**Target mean nearest-neighbour distance of Mg2Zn3O5 (Imm2): scan over biaxial strain in the (010) plane**

Calculations with MACE-MPA-0 in MACE were run for Mg2Zn3O5 (Imm2) to find the biaxial strain in the (010) plane giving a mean nearest-neighbour distance of 2.0045 Å, within 0.0010 Å. Only the settings 0, +1.2, +2.4 and +3.6 % were accessible to the calculations.

We started at +3.6 %, which gave 2.0203 Å. The next setting followed from physics: stretching a crystal usually moves its atoms apart. As the value was too high, we ran +1.2 %, which gave 2.0038 Å. With this result inside the tolerance, the search was complete after two runs. An interpolation between the runs gave about +1.30 % as the setting for exactly 2.0045 Å.